Here the search runs over 15 films with (10-10) faces, seeking a surface energy of 2.2 J/m² within 0.1 J/m². We compute one candidate at a time, with MACE-MPA-0 in MACE 0.3.16. From earlier calculations, the candidates have these values of mean nearest-neighbour distance:

| candidate | crystal structure | film | mean nearest-neighbour distance (Å) |
|---|---|---|---|
| NbAl5(10-10) | P6_322 | 13.0 Å | 2.7510 |
| Sn3N4(10-10) | P6_3/m | 7.6 Å | 2.0344 |
| GaInBiI(10-10) | P6_3mc | 4.4 Å | 2.9269 |
| YAgSi(10-10) | P-62m | 6.0 Å | 2.7701 |
| SiO2(10-10) | P3_121 | 11.6 Å | 1.5923 |
| TiCrAlC(10-10) | P-3m1 | 7.7 Å | 2.1332 |
| InSn(10-10) | NiAs type | 15.9 Å | 3.0547 |
| NbReSi(10-10) | P-62m | 6.0 Å | 2.5200 |
| ScAuO2(10-10) | P6_3/mmc | 11.2 Å | 2.0607 |
| MnPtTe2(10-10) | P-3m1 | 7.4 Å | 2.7488 |
| AlAuO2(10-10) | P6_3/mmc | 12.7 Å | 1.9680 |
| HgTe(10-10) | wurtzite | 8.0 Å | 2.8080 |
| NiPd(10-10) | R-3m | 3.8 Å | 2.4917 |
| HfAl2(10-10) | P6_3/mmc | 4.5 Å | 2.7047 |
| Sn3Te2S(10-10) | P-3m1 | 11.2 Å | 2.9273 |

In earlier results for films with (10-10) faces, candidates with a larger mean nearest-neighbour distance have mostly had a lower surface energy, which points the search in a useful direction.

For the first candidate, MnPtTe2(10-10), the calculation gives 0.2 J/m². The result lies below the target. We therefore move to AlAuO2(10-10), with a smaller mean nearest-neighbour distance of 1.9680 Å, and obtain 0.8 J/m². The value is below the target, so we turn to a crystal with a smaller mean nearest-neighbour distance. For SiO2(10-10), at 1.5923 Å, the result is 2.2 J/m². This result is within the tolerance of the target value, so the search stops, having needed three runs.